This search identifies, among 11 crystals of space group Fm-3m that contain oxygen, a crystal whose Debye temperature equals 452 K within 10 K, calculating one candidate at a time (PET-OMAD-S, UPET 0.3.1). The table gives the known mean atomic mass of every candidate.

```
candidate  mean atomic mass (u)
Rb2NbBiO6                    57
RbKW2O6                      59
Sr6TiO8                      47
Sr6SnO8                      51
CuW2O6                       59
Ba2HfTiO6                    60
ZnWPb2O6                     76
Ba2YTaO6                     64
Sr6SnPbO2                    88
K2TaVO6                      41
Rb2TaNbO6                    54
```

For crystals of space group Fm-3m that contain oxygen, earlier results link a higher mean atomic mass mostly to a lower Debye temperature. This guides the selection.

The first candidate, Sr6SnPbO2, gives 282 K. Too low. A lower mean atomic mass is needed, so Ba2YTaO6 (mean atomic mass 64 u) is calculated, giving 448 K. With this result, the crystal matching 452 K is found.